For Na3Bi (P6_3/mmc), the ionisation energy should reach 3.17 eV, within 0.01 eV. The thickness of a film with (0001) faces needed is found with HSEsol in VASP 6.6.1. All structures had first been relaxed, using r2SCAN. Calculations are available only at 4.8, 9.6, 14.4 and 19.2 Å.

The first result, at 9.6 Å, is 3.15 eV.
A second run is needed to find the direction, as the value is too low. At 14.4 Å it gives 3.17 eV.
The search therefore ends, since the result is within the tolerance.